## Which biaxial strain in the (0001) plane gives Zr2TaNb2N5 (R3m) the volume per atom we want?

Using PET-MAD-S 1.6 in UPET 0.3.1, I look for the biaxial strain in the (0001) plane at which the volume per atom of Zr2TaNb2N5 (R3m) equals 11.16 Å³, within 0.01 Å³. You can choose among -2.25, -1.5, -0.75 and 0 %, since these are the settings at which runs can be done.

The first calculation is at −0.75 %. It gives 11.30 Å³. With the value too high, I look at what we know: stretching a crystal usually gives it more volume. This points me to −2.25 %, and that run gives 11.16 Å³. This is within the tolerance of the target, so I stop here after two runs.